This search looks for the strain along [0001] under uniaxial stress that brings the volume per atom of Si3Ge (P3m1) to 20.608 Å³. A deviation of up to 0.010 Å³ is accepted. All runs use r2SCAN in VASP 6.6.1. Calculations could be carried out at -1.5, -1, -0.5 and 0 % and at no other settings.

The first run, at -1 %, gives 20.528 Å³. The value obtained so far is too low. Since stretching a crystal usually gives it more volume, the search moves to 0 %. This run gives 20.679 Å³.

Fitting a straight line to the last two runs points to about -0.47 %. We take -0.5 % as the nearest option. The result is 20.604 Å³. This is close enough to the target value of 20.608 Å³. The search therefore ends.